The effective electron mass of crystals of space group P3m1 compared with a target value

Which of 8 crystals of space group P3m1 has an effective electron mass of 0.365 mₑ, within 0.008 mₑ? The effective electron mass is calculated with PBEsol in VASP 6.6.1, one candidate at a time. Values of the band gap for all candidates, known from earlier calculations, are given here.

```
candidate   band gap (eV)
YScO3               3.624
MgZn5O6             0.932
GdInO3              1.587
SiSn3O8             1.877
Hf2SnPb3O9          2.966
Zn3Cd2HgS6          0.676
YGa2N3              1.307
YAl2InN4            1.310
```

Earlier data on crystals of space group P3m1 show a tendency that helps here. Those with a larger band gap mostly also have a larger effective electron mass, and the next candidate is chosen accordingly. First calculated is Zn3Cd2HgS6, and the result is 0.116 mₑ. Because this is too low, we try GdInO3, which has a larger band gap (1.587 eV), and obtain 0.267 mₑ. The last two points, on a straight line, reach the target at a band gap near 2.178 eV. The nearest candidate still untried is SiSn3O8 (1.877 eV), which gives 0.361 mₑ. This crystal meets the target of 0.365 mₑ, and the search stops after three runs.